**Mean nearest-neighbour distance of Si7Ge3 (Imm2) as a function of pressure**

The mean nearest-neighbour distance of Si7Ge3 (Imm2) depends on the pressure. The setting at which it reaches 2.3173 Å, within 0.0020 Å, is located here by calculations with LDA in CP2K. Only the settings 0, 2, 4 and 6 GPa are accessible to calculation.

A first calculation at 6 GPa yields 2.3031 Å. The next run uses 2 GPa and gives 2.3319 Å. This setting was chosen because the value so far was too low, and pressure usually brings the atoms closer together. On a linear estimate from the preceding two runs, the target should be met near 4.0 GPa. The next run is at 4 GPa, the nearest setting available, and gives 2.3169 Å. The deviation from the target is within the tolerance, and the search ends here.